At which biaxial strain in the (001) plane does ScAl2GaP4 (P4/mmm) have a volume per atom of 17.838 Å³, within 0.040 Å³? Calculations with MACE-MPA-0 in MACE 0.3.16 provide the answer. Runs exist for 0, +1, +2 and +3 % and for no other settings, so the question has to be answered on this grid.

We start at +1 % and obtain 17.353 Å³.

As stretching a crystal usually gives it more volume, and the present value is too low, the search moves towards +3 %. With this setting we obtain 17.844 Å³.

The value of 17.844 Å³ at +3 % lies within the tolerance, so the search is complete after two runs.

An interpolation between the runs suggests that the value would be exactly 17.838 Å³ at about +2.98 %.